Tuning the minimum direct gap of CdS (wurtzite) by pressure

The question is which pressure brings the minimum direct gap of CdS (wurtzite) to 1.06 eV, within 0.01 eV. Each run uses WC in PySCF 2.15.1. The geometries come from an earlier relaxation with PBEsol. Runs can be made at 0, 1, 2 and 4 GPa and at no other settings.

The search starts at 0 GPa and gets 1.03 eV. The first run sat at the edge of the settings and fell short. Only one side is left to try. 1 GPa comes next and yields 1.06 eV. This is within tolerance of the target, 1.06 eV, and the search ends after two runs.